Target: a volume per atom of 15.773 Å³ ± 0.010 Å³ for WMo (Amm2). The setting varied is strain along [010] under uniaxial stress, and each run is an EAM calculation in LAMMPS. The available settings are limited to -1.5, -0.75, 0, +0.75 and +1.5 %.

Run 1 is at +0.75 % and gives 15.884 Å³.
It is known that stretching a crystal usually gives it more volume. As the value at this point was too high, 0 % was chosen next and returned 15.831 Å³.
The last two runs, joined by a straight line, point to about -0.82 %. Taking the nearest available setting, -0.75 %, gives 15.778 Å³.
This meets the target within the tolerance, and the search finished after three runs.